For ZrTi4N5 (R-3m), the biaxial strain in the (0001) plane is varied until the calculated mean nearest-neighbour distance equals 2.126 Å within 0.001 Å. All runs use LDA in Quantum ESPRESSO. Calculations are available only at the settings -0.8, 0, +0.8 and +1.6 %.

A first calculation at 0 % gives a value of 2.110 Å. At this stage the value was too low. It is known that stretching a crystal usually moves its atoms apart. The search therefore turned to +1.6 %, and the result was 2.126 Å. The result falls within the tolerance, which ends the search after two runs.